### On the biaxial strain in the (11-20) plane required for a chosen mean nearest-neighbour distance in MgZn3O4 (P3m1)

The aim is to find the biaxial strain in the (11-20) plane that brings the mean nearest-neighbour distance of MgZn3O4 (P3m1) to 1.9964 Å with a tolerance of 0.0006 Å. Calculations are carried out at the MACE-MPA-0 level in MACE. No settings other than -1, -0.5, 0, +0.5 and +1 % were included in the calculations.

The first calculation, at 0 %, gives 1.9982 Å. The present value is too high. Because stretching a crystal usually moves its atoms apart, the appropriate next setting is -1 %, and this yields 1.9923 Å. A straight line through the last two runs reaches the target at approximately -0.31 %. The nearest available setting, -0.5 %, gives 1.9950 Å. The target of 1.9964 Å is bracketed by the neighbouring settings -0.5 % and 0 %, but both results lie outside the tolerance. The best available setting is -0.5 %, which gives 1.9950 Å, and a straight-line interpolation puts the target at approximately -0.28 %.